Dependence of the lattice parameter a of CdS (zinc blende) on share of S replaced by Se

The aim is to find the share of S replaced by Se for which CdS (zinc blende) has a lattice parameter a of 6.1425 Å, to within 0.0100 Å. Calculations with SevenNet-0, carried out in SevenNet 0.13.0, serve this purpose. Results can be obtained at 0, 25, 50, 75 and 100 %, and at no other settings.

An initial calculation at 50 % yields 6.0785 Å. The result lies below the target. Since one run alone does not show which way to go, a further calculation follows at 100 %. It yields 6.2120 Å.

Drawing a straight line through the two most recent runs gives an estimate of about 74 %. Of the available settings, 75 % lies nearest, and the run there gives 6.1450 Å. The target is thereby reached within the tolerance, and the search closes after three runs.